Calculations with RPBE in GPAW are made, candidate by candidate, to find which of 9 crystals that contain rubidium reaches a band gap of 1.67 eV within 0.20 eV. Before these calculations, the structures were relaxed with PBE. The table below lists the known mean atomic mass of each candidate.

```
candidate,mean atomic mass (u)
CsRbPdBiAs (Amm2),121.74
Cs2RbYF6 (Fm-3m),55.42
CsRbSc2Se4 (C2/m),78.02
Cs2RbBiF6 (Fm-3m),67.43
CsRbSnI4Br2 (Cm),111.61
Rb3Au3Sb2 (R-3m),136.35
RbAsF6 (R-3),34.30
Rb3BiSbCl9 (P3m1),64.73
Rb2TaNbO6 (Fm-3m),54.08
```

A trend is known from earlier results for crystals that contain rubidium: a higher mean atomic mass mostly goes with a smaller band gap. It is applied here to guide the choice.

Calculation of the first candidate, RbAsF6, yields 5.10 eV. With the result too high, CsRbSc2Se4 is calculated next, as its mean atomic mass of 78.02 u is higher. The value obtained is 1.49 eV. The target of 1.67 eV is met, so this is the crystal that was looked for.